Band gap as a selection criterion for crystals that contain phosphorus

A crystal is sought among 13 crystals that contain phosphorus whose band gap lies within 0.05 eV of 0.67 eV. The candidates are calculated in turn with LDA, run in ABINIT 10.8.3. For each candidate, the table lists the mean nearest-neighbour distance obtained in earlier calculations.

| candidate | structure | mean nearest-neighbour distance (Å) |
|---|---|---|
| InB2PN2 | P3m1 | 1.66 |
| Zr2PC | R-3m | 2.41 |
| Ga3InP4 | P-43m | 2.37 |
| LiCdP | half-Heusler | 2.58 |
| Al2InSbP2 | I-4m2 | 2.45 |
| LiBeP | P4/nmm | 2.30 |
| AlP | wurtzite | 2.35 |
| In3AsP2 | P3m1 | 2.53 |
| InIrP | half-Heusler | 2.60 |
| Li3P | P6_3/mmc | 2.42 |
| NbP | WC type | 2.51 |
| NbP | rock salt | 2.50 |
| BaIr2P2 | I4/mmm | 2.54 |

For crystals that contain phosphorus, earlier results suggest that a larger mean nearest-neighbour distance usually comes with a smaller band gap, so the choice follows that trend. The search begins with Ga3InP4, and the result is 1.19 eV. The result is above the target. The next candidate should have a larger mean nearest-neighbour distance, and LiCdP (mean nearest-neighbour distance 2.58 Å) gives 0.69 eV. This matches the target of 0.67 eV within the tolerance. The crystal sought has been found.